Tuning the volume per atom of LaAgO3 (cubic perovskite) by pressure

We search for the pressure that brings the volume per atom of LaAgO3 (cubic perovskite) to 12.790 Å³. The tolerance is 0.060 Å³. All runs use PBE in CP2K. The settings available for runs are 0, 5, 10 and 15 GPa, and no others.

The search begins with a run at 0 GPa, which gives 13.890 Å³. The value so far is too high. We know that pressure lowers the volume per atom. This points to 10 GPa as the next setting. It gives 13.089 Å³. A linear estimate from the last two runs points to about 13.7 GPa. We run at 15 GPa, the closest setting available. The result is 12.770 Å³. The result lies within the tolerance. No further runs are needed.

The table below lists all runs in the order they were made.

```
pressure (GPa)	volume per atom (Å³)
0	13.890
10	13.089
15	12.770
```